For H4C9N2O (C2/m), which biaxial strain in the (010) plane brings the band gap to 1.354 eV, within 0.009 eV? Each trial is an LDA calculation in Quantum ESPRESSO. All structures were first relaxed with HSE06+D3. The calculations here then started from them. The available settings are -2, -1, 0, +1 and +2 %. There are no runs at any other setting.

We start at 0 %. That gives 1.265 eV.

-1 % next, since the result is too low and a single run shows no direction. It gives 1.217 eV.

A straight line through the last two runs reaches the target at about +1.9 %. The nearest available setting is +2 %, which gives 1.349 eV.

That is close enough to 1.354 eV, within the tolerance, so the search ends after three runs.